Calculations at the SevenNet-0+D3(BJ) level in SevenNet were used to locate the share of O replaced by N at which TiGeO4 (Cmmm) attains a lattice parameter b of 6.4868 Å, to within 0.0030 Å. Runs can be carried out only at 0, 6.25, 12.5 and 25 %, with no intermediate settings.

Starting at 12.5 %, we obtain 6.4994 Å. With the value above the target and only one point available, we added a run at 0 %, which yields 6.4620 Å.

From a straight line through the last two points, the target should lie at roughly 8.3 %. The run at 6.25 %, the nearest setting available, yields 6.4884 Å. The value is within the tolerance, which ends the search.